Calculations with PET-OMAD-S in UPET were used to establish the share of S replaced by Se at which ZnHgSnS4 (I-4) attained a maximum zone-centre vibration frequency of 334.99 cm⁻¹, with a tolerance of 2.00 cm⁻¹. The grid of settings comprised 25, 50, 75 and 100 % only.

The first run, at 100 %, gave 227.07 cm⁻¹. The starting run was made at the end of the available range, and its value was too low. Only settings on one side were left, and 75 % was tried next. It gave 317.42 cm⁻¹. The value had moved towards the target without reaching it, so the search continued in the same direction at 50 %, giving 327.72 cm⁻¹. A straight line through the last two runs reached the target at about 32 %. The nearest available setting was 25 %, which gave 333.60 cm⁻¹. This was within the tolerance, and the search ended.

The table below lists the complete set of runs, ordered as they were carried out.

| share replaced (%) | max. vibration at Γ (cm⁻¹) |
|---|---|
| 100 | 227.07 |
| 75 | 317.42 |
| 50 | 327.72 |
| 25 | 333.60 |